The question is which of 12 crystals that contain vanadium reaches a formation energy of -2.0493 eV/atom to within 0.0800 eV/atom. Candidates are calculated one after another with PBEsol in Quantum ESPRESSO. For each candidate the mean atomic mass is known in advance. The table gives these values.

| candidate | structure | mean atomic mass (u) |
|---|---|---|
| TaVO5 | Cmcm | 45 |
| V2O5 | Pmm2 | 26 |
| Ta2Nb2VN5 | C2/m | 67 |
| Nb2VW3 | Cmmm | 131 |
| V2MnO4 | spinel | 32 |
| Na2VOsO6 | R-3 | 38 |
| MgVAsO6 | Cm | 27 |
| VN | zinc blende | 32 |
| ScV2N2Cl | P-6m2 | 35 |
| Ti2VCN2 | Immm | 31 |
| HfVRe | Imma | 139 |
| TaVTe4 | P2/m | 124 |

Earlier results for crystals that contain vanadium show that those with a higher mean atomic mass mostly have a higher formation energy. This guides the choice of candidates. Nb2VW3 is calculated first, giving a formation energy of -0.0565 eV/atom. This is too high, so a crystal with a lower mean atomic mass is taken next: V2O5, with 26 u. It gives -2.1819 eV/atom. Since the value lies below the target, V2MnO4 is chosen for its higher mean atomic mass of 32 u. Its result is -2.0322 eV/atom. The result matches the target of -2.0493 eV/atom, so this crystal is the one looked for, found after three runs.